We want the biaxial strain in the (0001) plane at which the in-plane stress of SnS2 (P6_3mc) comes to −1.702 GPa, give or take 0.100 GPa, and we are finding it with CHGNet 0.3.0+D3(BJ) in the chgnet package. Runs are only possible at -1.6, -0.8, +0.8 and +1.6 %.

At +0.8 %, the starting point, the result is 0.582 GPa. So far the result is too high. Since more stretching needs more tensile stress, we moved to −0.8 % next, and that gave −0.723 GPa. Following a straight line through the last two runs, the target should be near −2.00 %. At −1.6 %, the nearest setting available, we get −1.768 GPa. We are now within the tolerance of the target, so no further runs are needed. In total the search took three runs.